Matching a target density of states near the Fermi level among crystals with the cubic perovskite structure

The question was which of 9 crystals with the cubic perovskite structure had a density of states near the Fermi level of 0.78 states/eV per atom, within 0.04 states/eV per atom. The density of states near the Fermi level was calculated for one candidate at a time with r2SCAN+rVV10 in VASP. The geometries used here came from an earlier relaxation with PBEsol.

The mean atomic mass was already known for each candidate and is listed below.

```
candidate  mean atomic mass (u)
NdCoO3                       50
NdVO3                        49
VPbS3                        71
NdIrO3                       77
VPbO3                        61
NdMnO3                       49
NdCrO3                       49
NdNiO3                       50
VPbSe3                       99
```

Earlier results for crystals with the cubic perovskite structure showed that those with a higher mean atomic mass mostly had a lower density of states near the Fermi level, and this guided the choice of candidates.

The calculation for NdIrO3, the starting candidate, gave 1.32 states/eV per atom.

A candidate with a higher mean atomic mass was needed because the result was too high. VPbSe3, with 99 u, gave 0.80 states/eV per atom.

As this crystal met the target of 0.78 states/eV per atom, it was taken as the result of the search.